Finding the biaxial strain in the (0001) plane that gives C (P6_3/mmc) the wanted mean nearest-neighbour distance

We look for the biaxial strain in the (0001) plane that brings the mean nearest-neighbour distance of C (P6_3/mmc) to 1.41 Å, to within 0.01 Å, calculating with rev-vdW-DF2 in Quantum ESPRESSO. The settings available for the runs were -1, 0, +1 and +2 %, and no others.

The search begins at 0 %, with a result of 1.43 Å. The value so far is too high. Since stretching a crystal usually moves its atoms apart, the next setting should lie on the side that corrects this, so we try -1 %, which gives 1.41 Å. With this result inside the tolerance, we can stop the search.